The ionisation energy of films with (11-20) faces: looking for a match

Which of 15 films with (11-20) faces has an ionisation energy of 5.34 eV, within 0.10 eV? The ionisation energy is calculated with PBEsol in Quantum ESPRESSO, one candidate at a time.

Earlier calculations provide the mean nearest-neighbour distance of each candidate, as listed below.

```
candidate            crystal structure                    film  mean nearest-neighbour distance (Å)
MgScGaO4(11-20)                    R3m                   6.6 Å                                 1.92
In3As2P(11-20)                    P3m1                   6.4 Å                                 2.58
Al2Ga5In3N10(11-20)                  –  8 Å, Al at the surface                                 1.91
SrAl2InSb(11-20)                  P3m1                   4.5 Å                                 2.82
Zn2CdSe3(11-20)                   P3m1                   4.1 Å                                 2.40
AlIn2Sb3(11-20)                   P3m1                   6.8 Å                                 2.74
YAlO3(11-20)                      R-3c                  10.5 Å                                 1.93
ZnHgO2(11-20)                     P3m1                  10.0 Å                                 1.95
CdAs2O6(11-20)                   P-31m                   4.9 Å                                 1.81
Hg5Se2S3(11-20)                    R3m                   8.5 Å                                 2.50
GaIn2N3(11-20)                    P3m1                   6.8 Å                                 1.99
In5As2P3(11-20)                    R3m                   4.2 Å                                 2.51
NaScO2(11-20)                     R-3m                   6.3 Å                                 2.07
Na3YCl6(11-20)                     R-3                   7.0 Å                                 2.57
Ga2AsP(11-20)                      R3m                   5.9 Å                                 2.37
```

The choice of candidates is guided by a trend seen in earlier results for films with (11-20) faces, in which a larger mean nearest-neighbour distance is mostly accompanied by a lower ionisation energy.

Calculated first, Ga2AsP(11-20) has an ionisation energy of 5.18 eV. The result falls short of the target, and the search turns to a smaller mean nearest-neighbour distance. The choice is NaScO2(11-20), at 2.07 Å, which yields 4.67 eV. Contrary to expectation, NaScO2(11-20) lies further from the target. The mean nearest-neighbour distance alone does not decide the outcome, and the search goes on. With the value below the target, Al2Ga5In3N10(11-20) is chosen for its smaller mean nearest-neighbour distance of 1.91 Å. Its result is 5.57 eV. A linear estimate from the last two results gives a mean nearest-neighbour distance of about 1.95 Å. ZnHgO2(11-20) is nearest among those left. Its mean nearest-neighbour distance is 1.95 Å, and it gives 6.16 eV. Despite its mean nearest-neighbour distance, ZnHgO2(11-20) leaves the value further from the target than before. The guide is imperfect, and the search goes on from here. Since the value is too high, the next candidate should have a larger mean nearest-neighbour distance. GaIn2N3(11-20), with 1.99 Å, gives 5.37 eV. The result identifies this crystal as the one sought, which concludes the search.